Tuning the minimum direct gap of MgCdSn2O6 (R3) by varying the strain along [0001] under uniaxial stress

Using VASP with r2SCAN+rVV10, we search for the strain along [0001] under uniaxial stress at which the minimum direct gap of MgCdSn2O6 (R3) equals 2.44 eV within 0.01 eV. Before these calculations, all structures were relaxed using r2SCAN. The set of available settings is limited to 0, +1.5, +3 and +4.5 %.

Starting at 0 %, we obtain 2.49 eV. At the extreme setting the value is too high. With no setting further out to try, the search has to continue on the opposite side, and +3 % is the next candidate. Its result is 2.44 eV. The target of 2.44 eV is met within the tolerance, and the search ends here.